Searching crystals of space group P6/mmm for a given bulk modulus

The task is to find, among 10 crystals of space group P6/mmm, one with a bulk modulus of 119 GPa, within 5 GPa. Candidates are calculated one by one with PET-OMat-S in UPET 0.3.1.

Earlier calculations give the mean nearest-neighbour distance of each candidate:

```
candidate,mean nearest-neighbour distance (Å)
PrMn3C2,2.219
YbPt5,2.744
LuCo3P2,2.373
Zr,2.993
MoB2,1.970
PrRh3C2,2.363
LaRu3Pb2,2.849
TmCo3Ag2,2.621
LiCu2,2.445
CaZrCo10,2.476
```

Earlier results for crystals of space group P6/mmm show a trend. Those with a larger mean nearest-neighbour distance mostly have a lower bulk modulus. This guides the choice.

First candidate: PrMn3C2, giving 197 GPa. The result is above the target. So the next pick is TmCo3Ag2, with a larger mean nearest-neighbour distance of 2.621 Å. It gives 119 GPa. This crystal matches the target 119 GPa. The search stops after two runs.